We want to find, among 11 crystals of space group P-3m1, a crystal with a minimum direct gap of 1.0 eV, allowing 0.1 eV either way. The minimum direct gap is calculated for one candidate after another with rev-vdW-DF2 in Quantum ESPRESSO. Earlier calculations give the mean nearest-neighbour distance for every candidate, as shown in the following table.

```
candidate,mean nearest-neighbour distance (Å)
Sc4CdTe7,2.90
BeSe,2.23
BSbN2,1.85
Cd3H4O5,1.44
ZrSn2S6,2.58
Ca2Bi2Se5,2.91
CdGe2Br6,2.82
Y2Ge2Te5,2.99
GeBi4Te6S,3.04
MoTeSe,2.61
Mg2Ga2Te2S3,2.45
```

A useful pattern from earlier results: among crystals of space group P-3m1, a larger mean nearest-neighbour distance mostly comes with a smaller minimum direct gap. We will use this as a guide. Starting with CdGe2Br6, we get a minimum direct gap of 2.3 eV. The result is above the target. Following the rule of thumb, we move to a larger mean nearest-neighbour distance and choose GeBi4Te6S (3.04 Å), which gives 0.4 eV. A linear estimate from the last two results suggests a mean nearest-neighbour distance of about 2.97 Å. Among the crystals still left, Y2Ge2Te5 is nearest, at 2.99 Å. Its result is 0.9 eV. This is within the tolerance of the target, so this crystal is the one we were looking for.